**Selecting among crystals of three elements by band gap**

The question to be answered is which of 13 crystals of three elements has a band gap of 4.03 eV, within 0.20 eV. The band gap is calculated for one candidate at a time with LDA in ABINIT. The following table gives the known mean atomic mass of every candidate.

\begin{tabular}{lr}
\hline
candidate & mean atomic mass (u) \\
\hline
TaNbP2 (P3m1) & 84 \\
In2SbAs (P-4m2) & 107 \\
GaIn2P3 (Cc) & 65 \\
LiBr2F (P4/mmm) & 46 \\
TiRuTe (half-Heusler) & 92 \\
RbMgF3 (cubic perovskite) & 33 \\
TiSiO4 (F-43m) & 23 \\
SiGeO4 (Pmma) & 27 \\
NbInPt (half-Heusler) & 134 \\
GeSnO4 (F-43m) & 43 \\
Al2NiAg (Heusler) & 55 \\
BiAsO4 (I4\_1/a) & 58 \\
Sc2InN3 (P3m1) & 41 \\
\hline
\end{tabular}

Earlier results for crystals of three elements show that those with a higher mean atomic mass mostly have a smaller band gap. This is used to guide the choice of the next candidate. The search is begun with TiRuTe, for which 0.72 eV is obtained. As the result is too low, GeSnO4 is taken next, its mean atomic mass of 43 u being lower. The calculation gives 2.21 eV. This is too low, so a crystal with a lower mean atomic mass is taken next: TiSiO4, whose mean atomic mass is 23 u. It gives 4.23 eV. The crystal sought has thus been found, after three runs.